Screening crystals that contain germanium for a target minimum direct gap

Target: a minimum direct gap of 1.690 eV, within 0.200 eV. Candidates: 12 crystals that contain germanium. Method: HISS in the unnamed code, one candidate at a time. The structures used here come from an earlier relaxation with HSE06.

The table lists the mean atomic mass of each candidate. These values are already known.

| candidate | structure | mean atomic mass (u) |
|---|---|---|
| Ga2GeTe | I-42d | 84.9 |
| Cu2HgGeS4 | I-42m | 66.1 |
| MgGeSe3 | R-3 | 66.8 |
| BaSrGe2O6 | Fm-3m | 46.6 |
| MgGeO3 | R-3 | 29.0 |
| K2Ge2Pb2O7 | P-3 | 57.7 |
| SrGeF6 | Fm-3m | 34.3 |
| Ag2GeTeS2 | Imm2 | 80.0 |
| Ca2Ge3O8 | C2/m | 32.8 |
| GeN2 | Pa-3 | 33.5 |
| GeSe2 | I-42d | 76.9 |
| GeO2 | P4_12_12 | 34.9 |

In earlier results for crystals that contain germanium, the mean atomic mass and the minimum direct gap mostly move in opposite directions. A higher mean atomic mass points to a smaller minimum direct gap. This guides the search.

We start with GeO2. It gives 6.628 eV. The result is above the target. Next is MgGeSe3, whose mean atomic mass is higher, at 66.8 u. It gives 1.134 eV. Linear estimate: a mean atomic mass of about 63.6 u. Nearest remaining candidate: Cu2HgGeS4 (66.1 u). Result: 1.652 eV. This is the one that was looked for. The search stops after three runs.